Task: among 15 crystals that contain caesium, find one with a band gap of 3.17 eV ± 0.20 eV. Each candidate is calculated separately with G0W0@PBE in VASP 6.6.1. Before the property calculations, each structure was relaxed with PBE. The table gives the known mean atomic mass of every candidate.

```
candidate,structure,mean atomic mass (u)
Cs2Se,P6_3/mmc,115
Cs2HfI3Cl3,R3m,103
Cs2NaBiF6,Fm-3m,61
CsRbF2,P4/mmm,64
CsKF2,P4/mmm,53
Cs2SnPbI6,P4/m,135
Cs3IBr2,P-6m2,114
Cs2IF,P4/mbm,103
CsMgF3,cubic perovskite,43
Cs2RbInF6,Fm-3m,58
CsKBr2,P4/mmm,83
CsNbO3,Amm2,55
CsPbBr3,Amm2,116
CsAlTeSe,Fmmm,92
CsRbCl2O6,R3m,39
```

Guide for the choice: in earlier results for crystals that contain caesium, the band gap was mostly smaller where the mean atomic mass was higher. We start with CsMgF3 and obtain 10.22 eV. The result is above the target. We move to a higher mean atomic mass and take Cs2SnPbI6 (135 u), which gives 1.60 eV. Linear estimate: mean atomic mass ≈ 118 u. Closest remaining candidate: CsPbBr3, at 116 u. Result: 2.85 eV. A straight line through the last two results gives a target mean atomic mass of about 111 u. Cs3IBr2, at 114 u, is the closest one left and yields 5.98 eV. The value exceeds the target, so the next candidate has a higher mean atomic mass. Cs2Se, at 115 u, gives 3.19 eV. That is the crystal sought. Search complete after five runs.